You wanted to know what pressure brings the lattice parameter a of B4AsP2N (Amm2) to 3.11 Å, give or take 0.01 Å. I ran GFN1-xTB calculations in tblite 0.8.0 to find out. I should mention that I'm limited to 0, 4, 8 and 12 GPa, and runs at any other setting aren't possible.

To begin with I did a run at 0 GPa and got 3.13 Å. So far the value had come out too high. As pressure usually shortens the lattice parameters, the sensible next step was 4 GPa, and that run gave 3.11 Å. That falls within the tolerance, so no further runs were needed.